Search over pressure for a target lattice parameter c in Pd3Se2 (R32)

This section describes a search for the pressure that brings the lattice parameter c of Pd3Se2 (R32) to 7.74 Å, within a tolerance of 0.01 Å. All runs used PBEsol in the unnamed code. The setting can take only the values 0, 2.5, 5, 7.5 and 10 GPa, and no other values were available for the calculations.

Starting at 0 GPa, we obtain 7.77 Å. Our value is too high. We know that pressure usually shortens the lattice parameters, so the next setting to try is 5 GPa, and it yields 7.64 Å. Since the target falls between the values at 0 GPa and 5 GPa, we chose 2.5 GPa, which lies between them. This gives 7.70 Å. The search ends without a setting that satisfies the tolerance. Although the target of 7.74 Å falls between the results at 0 GPa and 2.5 GPa, both miss it by more than the tolerance. The nearer result is that of 0 GPa, at 7.77 Å, and interpolating linearly gives about 1.1 GPa.